Calculations with MACE-MPA-0 in MACE 0.3.16 were used to find the share of La replaced by Y that brought the volume per atom of LaHO (P4/nmm) to 13.96 Å³, within 0.10 Å³. The runs were limited to 0, 37.5, 50, 87.5 and 100 %. No other settings were possible.

Started at 37.5 %. Result: 14.40 Å³. Since the value was too high and one run gave no direction, the next run was placed at 87.5 %. Result: 12.91 Å³. From a straight line through the last two points, the target lay at about 52 %. At 50 %, the nearest available setting, the result was 14.01 Å³. At 50 % the value was 14.01 Å³, close enough to 13.96 Å³. The search ended after three runs.